## Which strain along [001] under uniaxial stress gives RuSi (CsCl type) the maximum zone-centre phonon frequency without LO shift we want?

For RuSi (CsCl type), which strain along [001] under uniaxial stress gives a maximum zone-centre phonon frequency without LO shift of 255.46 cm⁻¹, within 1.00 cm⁻¹? I find out by running PBEsol calculations in GPAW. For this exercise, runs are possible at -4.5, -3, -1.5 and 0 % only.

At 0 %, the first result is 238.50 cm⁻¹.
Too low on the first run, at a setting that cannot be pushed further: so the remaining candidates all lie on one side. The next run uses −1.5 % and gives 247.50 cm⁻¹.
According to a linear estimate from the last two runs, about −2.8 % should hit the target. The nearest available choice is −3 %. It yields 256.09 cm⁻¹.
This is close enough. The answer is −3 %, with 256.09 cm⁻¹.

I summarize the runs described so far in this table, keeping the order in which they were done.

```
strain (%)  max. phonon at Γ, no LO shift (cm⁻¹)
0                                         238.50
−1.5                                      247.50
−3                                        256.09
```